Locating the strain along [1-100] under uniaxial stress at which Ga2SeS (P6_3mc) attains a given effective electron mass

Using PBE+D3(BJ) in VASP, we determined the strain along [1-100] under uniaxial stress required for the effective electron mass of Ga2SeS (P6_3mc) to equal 0.158 mₑ within 0.002 mₑ. Runs are available at -2, 0, +1 and +2 % and at no other settings.

The first calculation, at -2 %, gave 0.412 mₑ. An extreme setting was used for the first run, and its value exceeded the target. The remaining candidates therefore all lay to one side of it. Moving to 0 % gave 0.158 mₑ. The result is within the tolerance, and no further runs were needed. In total the search took two runs.